The task is to find the biaxial strain in the (001) plane at which InAlN2 (I-42d) has a density of 5.533 g/cm³, to within 0.005 g/cm³. Calculations with PBEsol+D3(BJ), run in GPAW 26.7.0, are used for this. For this question, the available settings are 0, +1.2, +2.4 and +3.6 % only.

The search starts at 0 %. The result there is 5.639 g/cm³. So far the value is too high. It is known that stretching a crystal usually lowers its density. The search therefore moves to +2.4 %, with the result 5.558 g/cm³. A straight line through the last two runs reaches the target at about +3.1 %. The nearest available setting is +3.6 %, which gives 5.530 g/cm³. This meets the target of 5.533 g/cm³ within the tolerance. The search is complete.

For reference, the runs described so far are listed below in chronological order.

| strain (%) | density (g/cm³) |
|---|---|
| 0 | 5.639 |
| 2.4 | 5.558 |
| 3.6 | 5.530 |